## Which of the crystals that contain palladium had the longitudinal speed of sound we wanted

The search ran over 14 crystals that contain palladium, looking for a longitudinal speed of sound of 3.73 km/s within 0.09 km/s. Candidates were calculated one after another with PBEsol in the unnamed plane-wave code. The table below gave the volume per atom for every candidate, taken from earlier calculations.

```
candidate            volume per atom (Å³)
NiCuPd2Sn4 (C2/m)                    18.6
Cr2Pd3Pt3 (Fmmm)                     14.2
CaPd (CsCl type)                     20.9
Ni3Pd (P6_3/mmc)                     11.5
Ba2ZrPdO6 (Fm-3m)                    13.4
AuPdSnSb (P3m1)                      21.3
PdPtI4 (Pc)                          31.3
SrPdGe3 (I4mm)                       20.2
Ti4Pd3PtGe4 (P-43m)                  17.1
NiCu2Pd3Sn2 (Pmmm)                   14.5
Mg2Pd3O8 (P6_3mc)                    11.0
NiPd3 (Cu3Au type)                   13.6
PdSiGe (I-4m2)                       16.8
PdGe (Pnma)                          15.8
```

Among crystals that contain palladium, earlier results showed a larger volume per atom mostly going with a lower longitudinal speed of sound, and that guided which candidate we picked.

Our first calculation was for CaPd and gave a longitudinal speed of sound of 3.95 km/s. Since the result was above the target, we moved to a larger volume per atom and took AuPdSnSb (21.3 Å³), which gave 3.70 km/s. AuPdSnSb came out at 3.70 km/s, which met the target of 3.73 km/s. It had taken two runs.